Here the goal is a density of 6.152 g/cm³ for SiGeSn2O8 (Cmmm), within 0.006 g/cm³, and the setting to vary is strain along [010] under uniaxial stress. All runs use PBEsol in VASP. Runs were only possible at -0.75, 0, +0.75 and +1.5 %, so the answer is limited to those points.

I began at 0 % and got 6.226 g/cm³. The value so far is too high. Since stretching a crystal usually lowers its density, the next setting to try is +1.5 %, which gave 6.148 g/cm³. That matches 6.152 g/cm³ within tolerance, so the search is done. By interpolation between the runs, the setting for exactly 6.152 g/cm³ is near +1.423 %.